The aim here is a band gap of 0.251 eV for In5Sb2P3 (Cm), accurate to 0.006 eV, and the setting to vary is the biaxial strain in the (001) plane. All runs use r2SCAN+rVV10 in VASP 6.6.1. The calculations are limited to a fixed set of settings, namely 0, +1.2, +2.4 and +3.6 %, and no values in between are available.

At +3.6 %, the starting point, the result is 0.148 eV.

The first run used a setting at one end of the available range, and its value came out too low. Only settings on one side remain, so the next run uses +1.2 %. It gives 0.247 eV. That lies within the tolerance of the target, so the search ends here.